# Tuning the density of WSe2 (P6_3/mmc) by biaxial strain in the (0001) plane

Search over biaxial strain in the (0001) plane for WSe2 (P6_3/mmc). Target density: 9.7 g/cm³ within 0.1 g/cm³. Each run is a GFN1-xTB calculation in tblite. Calculations can be done for -2, -1, 0, +1 and +2 % and for no other settings.

First setting 0 %. The value comes out as 10.0 g/cm³.
The value so far is too high. It is known that stretching a crystal usually lowers its density. So the next setting is +2 %. It gives 9.7 g/cm³.
The value is within the tolerance. The target was 9.7 g/cm³. Runs made: two runs.